# Adjusting strain along [1-100] under uniaxial stress to reach a target density in MoPb2 (P6_422)

Target for this search: a density of 12.567 g/cm³ for MoPb2 (P6_422), within 0.006 g/cm³, set by choosing the strain along [1-100] under uniaxial stress. The runs are done with PBE in VASP 6.6.1. At present, the calculations can be carried out at -2.25, -1.5, -0.75 and 0 % only.

The first run, at 0 %, gives 12.527 g/cm³. The value so far is too low. Because stretching a crystal usually lowers its density, the next run uses -0.75 %, which gives 12.564 g/cm³. The search is complete after two runs, since the value meets the tolerance.